# Which of the crystals of space group Cccm has the required formation energy

Which of 15 crystals of space group Cccm has a formation energy of -1.23 eV/atom, within 0.06 eV/atom? To answer this, we calculate the formation energy of one candidate after another with PBE in VASP 6.6.1.

Each candidate's mean atomic mass is known already, and the table below lists it.

```
candidate  mean atomic mass (u)
SrAl3Ga                      48
Co2Ag2As                     82
SrCr2P2                      51
SrAl2S4                      39
YSc2AlN4                     33
SnBi2Te4                    150
Y2ScInN4                     49
Mn2Au2P                     107
ScGeSbTe4                   107
Sc2GeTe4                     96
ScInGeTe4                   106
PrFe2Se4                     81
SmFe2S4                      56
TbMn2S4                      57
SrIn2S4                      64
```

For crystals of space group Cccm, earlier results indicate that the formation energy is mostly higher where the mean atomic mass is higher. The choice of candidate is guided accordingly. The search starts at SnBi2Te4, whose calculated formation energy is -0.15 eV/atom. Too high a value calls for a lower mean atomic mass. The next candidate is Co2Ag2As, at 82 u, and it yields 0.21 eV/atom. For Co2Ag2As, the value moved away from the target rather than toward it. The mean atomic mass is therefore not the only factor, and the search goes on. Since the value is too high, the next candidate should have a lower mean atomic mass. We choose YSc2AlN4 (33 u), which gives -1.50 eV/atom. Joining the last two results by a straight line, we expect the target at a mean atomic mass of roughly 41 u. Among the candidates left, SrAl2S4 (39 u) is nearest, and its result is -1.47 eV/atom. This is too low, so a crystal with a higher mean atomic mass is taken next: SmFe2S4, with a mean atomic mass of 56 u. It gives -1.20 eV/atom. The result matches the target of -1.23 eV/atom within the tolerance, so this is the crystal we were looking for.